We have 13 films that contain zinc to choose from. We want one with an ionisation energy of 6.28 eV, give or take 0.20 eV. Each candidate is calculated in turn with HISS in the unnamed plane-wave code. The geometry of each crystal was relaxed earlier, using HSE06. From earlier calculations, each candidate has a known band gap. The table collects them.

\begin{tabular}{lrrr}
\hline
candidate & crystal structure & film & band gap (eV) \\
\hline
Zn2Cd2SeS3(11-20) & R3m & 4.0 Å & 3.681 \\
Sr2ZnAsP(110) & Cmc2\_1 & 4.1 Å & 1.776 \\
ZrZnN2(11-20) & P3m1 & 8.2 Å & 3.660 \\
Y2ZnNiO6(11-20) & R-3 & 5.4 Å & 2.600 \\
TiZnO3(10-11) & R-3 & 12.5 Å & 5.433 \\
ZnSiO3(11-20) & R-3 & 9.5 Å & 5.780 \\
ZnMoO4(110) & P2/c & 7.2 Å & 4.721 \\
Zn2GaNO2(100) & Cmc2\_1 & 4.8 Å & 3.754 \\
ZnAlPS(11-20) & R3m & 5.7 Å & 2.229 \\
MgZn2P2(11-20) & P-3m1 & 7.8 Å & 1.936 \\
Mg2ZnCdSe4(100) & I-42m & 11.8 Å & 1.848 \\
TaZn2N3(100) & Cmc2\_1 & 9.7 Å & 4.001 \\
ZnInAsSe(11-20) & R3m & 4.2 Å & 2.947 \\
\hline
\end{tabular}

Earlier results give us a rule of thumb for films that contain zinc. When the band gap is larger, the ionisation energy is mostly higher too. This guides which candidate we try. We begin with Zn2Cd2SeS3(11-20) and get 6.95 eV. We are above the target. So we look for a smaller band gap. ZnInAsSe(11-20), at 2.947 eV, gives 6.17 eV. The search is over after two runs: this crystal is the one we were looking for.